## Which of the crystals of four elements has the required minimum direct gap

The aim is to find, among 10 crystals of four elements, one with a minimum direct gap of 4.139 eV to within 0.100 eV. Each candidate was calculated in turn with PBEsol in VASP 6.6.1. The volume per atom of each candidate is already known from earlier calculations:

```
candidate   structure  volume per atom (Å³)
ScGaBi2O6          R3                 12.76
Zn2AlAgTe4      I-42m                 28.95
CsKSn2Cl6      P4/mmm                 33.17
TiGe2S2O4          P1                 17.64
CaH12Br2O6       P321                 10.35
Sr6BiAsN2       Fm-3m                 26.82
VPb2BiO6         Pmm2                 15.97
Si2Ge3PbN8         C2                 11.56
Zr2HfGeO8        C222                 13.17
GaInAsP        Pmn2_1                 23.97
```

Among earlier results for crystals of four elements, those with a larger volume per atom mostly have a smaller minimum direct gap, which guides the choice here.

We began with GaInAsP, which gives 0.466 eV.

The result is below the target, so we moved to CaH12Br2O6, whose volume per atom is smaller at 10.35 Å³. It gives 4.152 eV.

That identifies the crystal sought, and no further candidates are needed.